### Share of Bi replaced by Sb needed for a chosen density in Li2AgBi (F-43m)

Question: at which share of Bi replaced by Sb does the density of Li2AgBi (F-43m) reach 6.50 g/cm³, within 0.07 g/cm³? We answer this with r2SCAN calculations in VASP. Runs can be done at 0, 25, 50 and 100 % and nowhere else. Any answer has to come from one of these settings.

We start at 100 %. The result is 5.62 g/cm³.

Run one sat at the edge of the available settings. The value it gave was too low. So the search can only move one way from here. Next up is 50 %, which gives 6.36 g/cm³.

Right direction, too short a step. A run at 25 % gives 6.71 g/cm³.

The search ends without a match. The target, 6.50 g/cm³, falls between the results for the neighbouring settings 25 % and 50 %. Both miss it by more than the tolerance. 50 % comes closest, at 6.36 g/cm³. Interpolating linearly gives about 40 %.